The search described below seeks the pressure at which CsPbBr3 (cubic perovskite) has a lattice parameter a of 5.576 Å, within 0.010 Å, with every run done with PBEsol in GPAW 26.7.0. Runs are available at 0, 1.5, 3 and 4.5 GPa and at no other settings, which means the setting in question can only be one of these.

At 0 GPa, the first value obtained is 5.863 Å. It is known that pressure usually shortens the lattice parameters. With the current value too high, this pointed the search toward 3 GPa, and the run there gave 5.656 Å. A straight line through the last two runs reaches the target at about 4.2 GPa, so the nearest available setting, 4.5 GPa, is taken next and gives 5.581 Å. That is close enough to 5.576 Å to fall within the tolerance, and no further runs were needed.

The table below lists every run described above, in the order in which it was carried out.

```
pressure (GPa)  a (Å)
0               5.863
3               5.656
4.5             5.581
```